## Search among films that contain magnesium for a target surface energy

Starting from 10 films that contain magnesium, candidates were calculated one by one with r2SCAN in GPAW to find one with a surface energy of 0.303 J/m², within 0.030 J/m².

Earlier calculations had already given the mean nearest-neighbour distance for every candidate, as shown in the following table.

```
candidate       crystal structure    film  mean nearest-neighbour distance (Å)
MgO(001)                rock salt  10.5 Å                               2.0990
MgC2(001)                  I4/mmm  11.2 Å                               1.5677
Mg2Ge(111)           antifluorite  14.7 Å                               2.7328
MgSnAs2(110)                I-42d   8.6 Å                               2.5741
Mg2Si(111)           antifluorite   7.3 Å                               2.7059
MgTe(10-10)              wurtzite   4.0 Å                               2.7177
MgCdSeS(11-20)               P3m1   4.2 Å                               2.4313
MgSe(001)               rock salt  16.3 Å                               2.6941
MgS(001)                rock salt  12.9 Å                               2.5641
SrMgSe2(110)               P4/mmm   5.9 Å                               2.7706
```

Candidates were chosen using a trend seen in earlier results for films that contain magnesium, where a larger mean nearest-neighbour distance mostly came with a lower surface energy.

The search began with MgSe(001), whose surface energy came out as 0.395 J/m². This was too high, so a crystal with a larger mean nearest-neighbour distance came next: Mg2Ge(111), with a mean nearest-neighbour distance of 2.7328 Å. It gave 0.651 J/m². For Mg2Ge(111), the value moved the wrong way despite the rule of thumb, which showed that the mean nearest-neighbour distance was not the only factor. The search was continued. To bring the value down, a larger mean nearest-neighbour distance was needed. SrMgSe2(110), with a mean nearest-neighbour distance of 2.7706 Å, came next and gave 0.285 J/m². The value was within the tolerance, so this crystal was taken as the result of the search.